This search looks for the share of Al replaced by Ga at which the band gap of AlAgTeSe (I2_12_12_1) hits 0.567 eV to within 0.040 eV, using PBE as implemented in GPAW 26.7.0. We did not relax the structures again here. They come from an earlier relaxation with PBEsol. The setup allows runs at 0, 25, 50, 75 and 100 % and at nothing in between.

The first run, at 50 %, gives 0.698 eV.

Above target. To learn which way the value moves, we run at 25 % as well and obtain 0.834 eV.

Fitting a straight line to the last two runs gives an estimate of about 74 %. We take 75 %, as close as we can get, and obtain 0.492 eV.

We stop here with no setting that works. The results for 50 % and 75 % lie on either side of 0.567 eV, and these two settings are next to each other, so there is nothing in between to try. Neither is within the tolerance. The closest is 75 %, giving 0.492 eV, and a straight line between the two results crosses the target at about 66 %.